This brief records a search for the pressure that brings the band gap of TaAlO4 (P-4m2) to 3.50 eV, to within 0.01 eV, using r2SCAN as implemented in VASP. Prior to these calculations, all structures were relaxed using PBE. The runs were restricted to 0, 4, 8, 12 and 16 GPa, and no other settings can be evaluated.

Starting at 0 GPa, the value obtained is 3.41 eV.

An extreme setting was used for the first run, and the resulting value fell short of the target. The remaining settings all lie on one side of it. Of these, 4 GPa came next and gave 3.46 eV.

The straight line through the previous two results meets the target at about 7.2 GPa. Taking the nearest available setting, 8 GPa, the value obtained is 3.50 eV.

The target is thereby reached within the tolerance, which ends the search after a total of three runs.

The table below lists all runs described above, in the order in which they were carried out.

\begin{tabular}{lr}
\hline
pressure (GPa) & band gap (eV) \\
\hline
0 & 3.41 \\
4 & 3.46 \\
8 & 3.50 \\
\hline
\end{tabular}